# Finding the strain along [1-100] under uniaxial stress that gives SiO2 (P3_221) the wanted transverse strain

Our question is this: which strain along [1-100] under uniaxial stress brings the transverse strain of SiO2 (P3_221) to 0.14 %, to within 0.03 %? To find out, we run calculations with non-SCC DFTB in DFTB+. The available settings are -3, -1.5, +1.5 and +3 %, and runs can only be done at these values.

For a start, we try +1.5 %, which gives -0.15 %.

Our result is too low, so we need to move the setting. We know that a crystal that is stretched in one direction usually shrinks across it. That points us to -1.5 %, which gives 0.14 %. We have hit the target of 0.14 % closely enough, so no more runs are needed. In total the search took two runs.